**Adjustment of the band gap of BN (P6_3/mmc) through the biaxial strain in the (0001) plane**

For BN (P6_3/mmc), the biaxial strain in the (0001) plane is sought at which a band gap of 3.94 eV is obtained, with a tolerance of 0.02 eV. All runs were carried out with r2SCAN in Quantum ESPRESSO. The structures used here were obtained from a previous relaxation with rev-vdW-DF2. Runs can be carried out at -2.4, -1.2, 0, +1.2 and +2.4 % and at no other settings.

The search is started at 0 %, which yields 4.15 eV. With the value too high and the direction of change not yet known, a second setting, +1.2 %, is tried. This gives 4.05 eV. The last two runs define a straight line that meets the target near +2.5 %. The closest setting that can be used is +2.4 %, which gives 3.95 eV. Since the deviation from 3.94 eV is within the tolerance, this setting was accepted and the search was terminated after three runs.